The question addressed is which biaxial strain in the (0001) plane gives SnS2 (CdI2 type) a volume per atom of 21.897 Å³ to within 0.030 Å³. The answer comes from a series of MACE-MPA-0+D3(BJ) calculations in MACE 0.3.16. The available settings are -1, -0.5, 0, +0.5 and +1 %, and runs at any other setting are not possible.

The first run, at 0 %, gives 22.198 Å³. The latest result is too high. The next setting is taken from the side indicated by the fact that stretching a crystal usually gives it more volume, so the search proceeds to -0.5 %, where the value is 22.049 Å³.

The linear estimate from the last two runs is about -1.01 %. Taking the nearest available setting, -1 %, the calculation gives 21.898 Å³. With this, the target of 21.897 Å³ is met within the tolerance, and no further runs are needed.